# Search for a target ionisation energy among films that contain zinc

This entry documents a search among 10 films that contain zinc for an ionisation energy of 5.4 eV (tolerance 0.1 eV), evaluating candidates individually with LDA in CP2K. Before the present calculations, each structure was relaxed with PBE.

Each candidate's band gap has already been calculated. The values are given in the table below.

| candidate | crystal structure | film | band gap (eV) |
|---|---|---|---|
| Mg3Zn4Cd2O9(010) | – | 15 Å, Cd at the surface | 0.801 |
| MgZn3SeS3(11-20) | R3m | 3.9 Å | 2.919 |
| ScZnInO4(11-20) | R3m | 8.6 Å | 1.621 |
| MgZnCdO3(11-20) | P3m1 | 4.7 Å | 0.984 |
| Mg2ZnO3(001) | Immm | 18.2 Å | 1.284 |
| ZnHg4S5(11-20) | R3m | 6.2 Å | 1.035 |
| ZnCd2SeS2(11-20) | P3m1 | 6.2 Å | 1.663 |
| Zn3Si2GeN6(10-10) | P31m | 14.0 Å | 0.513 |
| MgZnTe2(110) | Pmc2_1 | 7.8 Å | 2.017 |
| MgZnSe2(11-20) | R3m | 16.6 Å | 1.698 |

For films that contain zinc, earlier results indicate that band gap and ionisation energy mostly rise together. Candidates with a larger band gap are therefore expected to have a higher ionisation energy.

MgZnSe2(11-20) is taken first. Its ionisation energy comes out as 6.0 eV. As the result exceeds the target, the next candidate should have a smaller band gap. Mg3Zn4Cd2O9(010), with 0.801 eV, yields 5.8 eV. The value is above the target. Next comes a crystal with a smaller band gap: Zn3Si2GeN6(10-10), at 0.513 eV. Its result is 5.4 eV. With this result the target of 5.4 eV is met within the tolerance, and this crystal is therefore the answer.